# Finding the pressure that sets the density of FeCo (CsCl type)

For FeCo (CsCl type), the pressure is changed until the density is 8.96 g/cm³, within 0.04 g/cm³. All runs are done with PBEsol in GPAW. Only the values 0, 3, 6 and 12 GPa can be sampled in the calculations.

We start at 0 GPa. The result is 8.59 g/cm³. The last value was too low. It is known that pressure raises the density. This points to 3 GPa as the next setting. The run gave 8.71 g/cm³.

A linear estimate from the last two runs puts the target near 9.2 GPa. The closest setting is 12 GPa. It gives 9.03 g/cm³. The target lies between the results at 3 GPa and 12 GPa. The next run is at 6 GPa, between the two. It gives 8.82 g/cm³. No setting meets the target. The settings 6 GPa and 12 GPa are neighbours, and the target of 8.96 g/cm³ lies between their results. Neither result is within the tolerance. The closest is 12 GPa, with 9.03 g/cm³. A straight line between the two results reaches the target at about 10.0 GPa.